Among 9 crystals that contain magnesium, the target is a minimum direct gap of 2.8 eV to within 0.1 eV. Calculations use r2SCAN in the unnamed code and treat one candidate at a time.

Earlier calculations give the mean nearest-neighbour distance of each candidate, listed below.

```
candidate           mean nearest-neighbour distance (Å)
MgCdSn2P4 (I-4)                                    2.53
MgSnB2O6 (R-3)                                     1.52
MgZnCd2S4 (Pmmm)                                   2.64
MgZn3Se4 (Cm)                                      2.47
MgCd2Se3 (Cc)                                      2.60
MgCd5Te4Se2 (P3m1)                                 2.75
MgCdTe2 (P3m1)                                     2.81
Mg3TeS2 (P3m1)                                     2.50
MgTaNbO6 (P-42_1m)                                 1.99
```

For crystals that contain magnesium, earlier results indicate that the minimum direct gap is mostly smaller where the mean nearest-neighbour distance is larger. The choice of candidates follows this trend. First, MgCdSn2P4 is calculated. Its minimum direct gap is 1.3 eV. Too low. Next is MgTaNbO6, whose mean nearest-neighbour distance is smaller at 1.99 Å. Result: 2.9 eV. This crystal meets the target of 2.8 eV, and the search stops here.